The question here is at which share of Co replaced by Mn the net spin moment per atom of CoB (Pnma) reaches 0.871 μB, within 0.030 μB. We answer it with PBEsol calculations in VASP. Only the settings 25, 50, 75 and 100 % can be computed, and the search is restricted to these values.

At 50 %, the first calculation gives 0.480 μB.

The value is below the target. With only one point we cannot tell the direction, so we try 100 % next and get 0.874 μB.

The result lies within the tolerance, which completes the search after two runs.

Interpolation between the runs puts exactly 0.871 μB at roughly 99.6 %.